Calculations with PBEsol in VASP were used to establish the strain along [010] under uniaxial stress at which WMo (Amm2) attained a mean nearest-neighbour distance of 2.7219 Å, with a tolerance of 0.0007 Å. The grid of settings comprised -1.5, -0.75, 0, +0.75 and +1.5 % only.

The search began at +1.5 %, where the value was 2.7258 Å. The value obtained so far was too high. Since stretching a crystal usually moves its atoms apart, the next run used +0.75 %, which gave 2.7222 Å. This was within the tolerance, and the search ended.